This section seeks, among 14 crystals that contain silver, a crystal whose density equals 3.93 g/cm³ to within 0.20 g/cm³, with each candidate calculated in turn using r2SCAN as implemented in the unnamed code.

The mean atomic mass of each candidate is already known and is listed in the table below.

| candidate | mean atomic mass (u) |
|---|---|
| Ag3AsS4 (Pmn2_1) | 65.8 |
| Al6Ag (R-3) | 38.5 |
| CuAg5Sn6 (R-3) | 109.6 |
| In3Ag5S4 (Cm) | 84.3 |
| BaAgBi (P6_3/mmc) | 151.4 |
| NiCuAg4Sb2 (Pmm2) | 99.7 |
| GaCd2AgSe4 (I-42m) | 89.8 |
| Na4AgAu3Te2Se2 (Fmm2) | 100.3 |
| TlAgSe (Pnma) | 130.4 |
| Ga2CuAgTe2S2 (C2) | 78.8 |
| CuAg3O2 (R-3m) | 69.9 |
| AlInAg2Te4 (I-4) | 108.5 |
| MgZnGaAgS4 (I-4) | 49.4 |
| NiAg5Sn2 (Pm) | 104.4 |

For crystals that contain silver, earlier results indicate that a higher mean atomic mass mostly comes with a higher density. This relation is used to direct the search. The first crystal calculated is AlInAg2Te4, which gives 5.56 g/cm³. With the value too high, the next choice is In3Ag5S4, which has a lower mean atomic mass of 84.3 u and gives 5.44 g/cm³. Since this is too high, a crystal with a lower mean atomic mass is taken next: Ag3AsS4, with a mean atomic mass of 65.8 u, which gives 4.84 g/cm³. The result is too high, so a candidate with a lower mean atomic mass is needed, and MgZnGaAgS4, at 49.4 u, gives 3.86 g/cm³. This crystal is therefore the one that was sought, and the search ends here.